At which biaxial strain in the (001) plane does the density of CaPd2As2 (I4/mmm) come to 7.121 g/cm³, within a tolerance of 0.009 g/cm³? Calculations with PBEsol, carried out in GPAW 26.7.0, are used to answer this. Runs were possible at 0, +1, +2 and +3 % only, and the discussion below is confined to these settings.

Beginning at 0 %, the first run returns 7.180 g/cm³.

At +1 %, the calculation gives 7.118 g/cm³. This setting was selected because the preceding value was too high and because stretching a crystal usually lowers its density. The deviation from the target is within the tolerance. The search is accordingly complete after two runs.